The density of BeS (wurtzite) is to be brought to 2.65 g/cm³, within 0.03 g/cm³, by choosing the pressure. Each run is a PET-OMat-S calculation in UPET 0.3.1. The runs are restricted to 0, 5, 10 and 20 GPa, and no other settings are available.

A first calculation at 0 GPa yields 2.35 g/cm³.

So far the result is too low, and pressure raises the density. This points to 5 GPa, where we obtain 2.46 g/cm³.

A straight line through the two latest results meets the target near 13.6 GPa, so the next run is at 10 GPa: 2.57 g/cm³.

The step was in the correct direction yet fell short, so we move further, to 20 GPa, and obtain 2.74 g/cm³.

So no available setting reaches 2.65 g/cm³ within the tolerance: 10 GPa and 20 GPa are neighbours whose results lie on either side of it. We settle on 10 GPa, the closer of the two, with 2.57 g/cm³. By linear interpolation the target corresponds to about 14.7 GPa.